## Adjusting the biaxial strain in the (010) plane until Pb6SeS5 (C2/m) has the wanted minimum direct gap

For Pb6SeS5 (C2/m), I look for the biaxial strain in the (010) plane at which the minimum direct gap comes to 1.243 eV, within 0.007 eV, using GLLB-SC in GPAW. These values use structures that I first relax with PBE. I can run the calculations at -1.5, -0.75, 0, +0.75 and +1.5 % and at no other settings.

At -1.5 %, the first run comes out at 1.033 eV. A value below the target came from the very first run, which used an extreme setting. Only the settings on the opposite side are left, and 0 % is tried next, giving 1.218 eV. The last step goes the right way but not far enough, so I move on to +0.75 %. It gives 1.244 eV. That result is close enough to 1.243 eV, and the search ends after three runs. Interpolating between the results, I estimate exactly 1.243 eV at about +0.721 %.